Among 11 crystals that contain arsenic, one with an elastic constant C13 of 33.0 GPa, within 1.0 GPa, is sought. The elastic constant C13 is obtained with LDA in CP2K 2026.2, one candidate per run.

For each candidate, the mean nearest-neighbour distance from earlier calculations is given below.

| candidate | structure | mean nearest-neighbour distance (Å) |
|---|---|---|
| Al5As2P3 | I-4m2 | 2.375 |
| AlAs | wurtzite | 2.436 |
| As2Te2S | R-3m | 2.728 |
| AlGa4As5 | I-4 | 2.435 |
| RbSnAs | P6_3mc | 2.907 |
| AsTeI | P3m1 | 2.860 |
| CsSnAs | P6_3mc | 2.958 |
| YScAs2 | P4/mmm | 2.768 |
| Al4SbAs3 | P3m1 | 2.465 |
| AlGa2As2N | P3m1 | 2.184 |
| Al2GaBiAs2 | P3m1 | 2.481 |

The candidates are crystals that contain arsenic. For such crystals that contain arsenic, earlier results link a larger mean nearest-neighbour distance with a lower elastic constant C13 in most cases. The choice relies on this link. Starting with AsTeI, the result is 15.0 GPa. Below target. Next is Al2GaBiAs2, chosen for its smaller mean nearest-neighbour distance (2.481 Å), with the result 31.0 GPa. On a linear estimate, the target corresponds to a mean nearest-neighbour distance of about 2.434 Å. Among the candidates not yet tried, AlGa4As5 is closest with 2.435 Å. Its result is 52.8 GPa. The result is too high, so the next candidate has a larger mean nearest-neighbour distance: Al4SbAs3, at 2.465 Å. It gives 33.0 GPa. The value falls inside the tolerance. This is the crystal the search was for.